The question addressed here is which pressure gives Ge2TeS (P4/mmm) a density of 5.8 g/cm³, to within 0.1 g/cm³. Runs are carried out with PBE in VASP. Calculations can be run only at the following settings: 0, 1.5, 3 and 6 GPa.

Run one is made at 0 GPa and gives 5.3 g/cm³. The value so far is too low. Since pressure raises the density, the next setting lies on the side this indicates, and 1.5 GPa gives 5.4 g/cm³. A straight line through the last two runs reaches the target at about 7.5 GPa. The nearest available setting is 6 GPa, which gives 5.8 g/cm³. The search therefore stops at 6 GPa, where the value of 5.8 g/cm³ meets the target of 5.8 g/cm³. In all, three runs were needed.